The aim is to find the biaxial strain in the (001) plane at which HfTiO4 (I-4m2) has a minimum direct gap of 2.82 eV, to within 0.01 eV. Each trial setting is calculated with PBE+U using Quantum ESPRESSO. Runs are available at -1, 0, +1 and +2 % and at no other settings.

We begin at +2 % and obtain 2.70 eV.

With the starting setting at the edge of what is available and its result below the target, the search can only proceed in one direction. It moves to +1 %, where the calculation returns 2.73 eV.

The last step went the right way but not far enough, so the next run is at -1 %, further on. It gives 2.82 eV.

That is within the tolerance, and the search stops here, after three runs in total.